# Search over share of Ag replaced by In for a chosen distance to the site's neighbours of AlAg4 (R-3m)

The aim is to find the share of Ag replaced by In that brings the distance to the site's neighbours of AlAg4 (R-3m) to 3.000 Å, with a tolerance of 0.007 Å. Runs were done with PBEsol in VASP. Runs can only be performed at the following settings: 0, 3.57, 6.25 and 25 %.

A first calculation was made at 6.25 %, giving 2.901 Å. The value is below the target. Since a single run does not show which way to go, a second one was made at 0 %, giving 2.848 Å.

A linear estimate from the last two runs puts the target at about 17.9 %. The closest setting available, 25 %, was used and gives 2.996 Å. This falls within the tolerance, so the search is complete after three runs.